### Shear strain between [100] and [010] required for a target mean nearest-neighbour distance in WMo2N3 (C2/m)

Calculations with PET-MAD-S 1.6 in UPET were used to find the shear strain between [100] and [010] at which the mean nearest-neighbour distance of WMo2N3 (C2/m) came to 2.144 Å, to within 0.002 Å. Runs were available for 0, +1.8, +3.6 and +5.4 %, and only for these.

The first run, at +1.8 %, gave 2.157 Å. The first value exceeded the target, and a second run at +3.6 % was needed to find the direction. It gave 2.143 Å. The result lay within the tolerance of the target, so no further runs were made.